The biaxial strain in the (001) plane at which the band gap of GeSnSe2 (Pmc2_1) attains 0.75 eV, within 0.01 eV, was located by means of rSCAN calculations in GPAW. Prior to these calculations, all structures were relaxed with rev-vdW-DF2. Runs are available at -0.5, 0, +0.5 and +1 % and at no other settings.

The first run was performed at 0 % and gave 0.85 eV. The result lies above the target. To establish the trend, a second point was calculated at +1 %, giving 0.96 eV. From a linear estimate through the last two runs, the target should be reached at roughly -0.91 %. At -0.5 %, the closest accessible setting, the value was 0.75 eV. With this value inside the tolerance, the search was concluded.

The table below lists all runs described above in the order in which they were carried out.

```
strain (%)  band gap (eV)
0                    0.85
1                    0.96
-0.5                 0.75
```